**Search over pressure for a chosen lattice parameter c of LaScAl2O6 (P4/mmm)**

The target was a lattice parameter c of 7.403 Å for LaScAl2O6 (P4/mmm), within 0.010 Å, reached by varying the pressure. The calculations used PBE in GPAW 26.7.0. Runs were possible only at 0, 5, 10 and 20 GPa.

The search started at 20 GPa, which gave 7.253 Å. It is known that pressure usually shortens the lattice parameters. Because the current value was too low, 10 GPa was chosen next. It gave 7.351 Å.

From a straight line through the last two points, the target lay at about 4.7 GPa. A run at the nearest available setting, 5 GPa, returned 7.407 Å. This was close enough to 7.403 Å to end the search. In total it took three runs.